For Ti2SeS3 (single layer), the aim is to find the strain along a shortest lattice vector under uniaxial stress at which the minimum direct gap comes to 0.52 eV, within 0.03 eV, using r2SCAN calculations in VASP 6.6.1. Before these calculations, all structures were relaxed with LDA. Within this work, runs are possible at -2, -1, 0, +1 and +2 % and at no other settings.

The first run, at -2 %, gives 0.32 eV. Because the opening run already used the outermost setting and came out too low, the search could move in one direction only. The next run used -1 %, with the result 0.51 eV. The tolerance is satisfied at this point, which concludes the search.